Tuning the lattice parameter a of SiGeSn2 (R3m) by varying the pressure

For SiGeSn2 (R3m), which pressure gives a lattice parameter a of 4.240 Å, to within 0.002 Å? Calculations with PET-OMAD-S, run in UPET 0.3.1, will tell us. Calculations are possible at 0, 0.5, 1 and 1.5 GPa, but not at any setting in between.

We start at 0 GPa, which gives 4.277 Å. The current value is too high, and pressure usually shortens the lattice parameters. This points towards 0.5 GPa, where the result is 4.264 Å. A linear estimate from the last two runs puts the target at about 1.42 GPa. The nearest setting we can use is 1.5 GPa, giving 4.240 Å. This is within the tolerance, so the search stops here.